We want the biaxial strain in the (0001) plane at which SiO2 (P6_222) has a volume per atom of 13.744 Å³, give or take 0.020 Å³. I used PBEsol in VASP 6.6.1 to find it. At the moment the only settings I can compute are -3, -2, -1 and 0 %.

I started at −3 %. That gives 13.492 Å³. Right now the value is too low. Since stretching a crystal usually gives it more volume, I moved to −1 %. The value there is 13.742 Å³. This is close enough to 13.744 Å³. The search ends after two runs.